Which of these 10 crystals of three elements has a longitudinal speed of sound of 2.19 km/s, within 0.10 km/s? Each candidate is calculated in turn, with MACE-MPA-0 in MACE. We start from known values. Earlier calculations give the following mean nearest-neighbour distance for the candidates:

| candidate | mean nearest-neighbour distance (Å) |
|---|---|
| Y2Mg3As4 (P-43m) | 2.7506 |
| GaAuS2 (P3m1) | 2.3386 |
| ScTaO4 (I4_1md) | 2.0027 |
| AlIn5N6 (P31m) | 2.0657 |
| ScInN2 (P4/mmm) | 2.3031 |
| Rb2PtBr6 (Fm-3m) | 2.8061 |
| TiCo4Ge (P-6m2) | 2.3920 |
| Zn2CdO3 (P6_3mc) | 2.0282 |
| MgHfO3 (R3c) | 2.0455 |
| Sb2CS (P6_3/mmc) | 2.6028 |

In crystals of three elements, the longitudinal speed of sound is mostly lower where the mean nearest-neighbour distance is larger. Earlier results show this, and we use it to choose.

For Zn2CdO3, the first candidate, the calculation gives 5.08 km/s. Since the result is too high, the next candidate has a larger mean nearest-neighbour distance. This is Sb2CS, with 2.6028 Å. Its result: 4.90 km/s. The last result is too high. So a crystal with a larger mean nearest-neighbour distance is next: Rb2PtBr6, with 2.8061 Å. It gives 2.16 km/s. This crystal matches the target 2.19 km/s. The search stops after three runs.